# A search over biaxial strain in the (0001) plane for a chosen density of La5Pb3 (P6_3/mcm)

This search concerned the biaxial strain in the (0001) plane needed for La5Pb3 (P6_3/mcm) to reach a density of 7.659 g/cm³, within 0.020 g/cm³. The density was calculated with PBE, using SIESTA 5.4.2. Runs could be performed only at -1.2, 0, +1.2 and +2.4 %.

The first value obtained, at 0 %, was 7.606 g/cm³.

At this stage the result was too low. It is known that stretching a crystal usually lowers its density, so the search moved to -1.2 %. There the value was 7.708 g/cm³. No setting met the tolerance. The neighbouring settings -1.2 % and 0 % bracketed the target of 7.659 g/cm³, and the nearer result came from -1.2 %, at 7.708 g/cm³. Linear interpolation between them placed the target at about -0.6 %.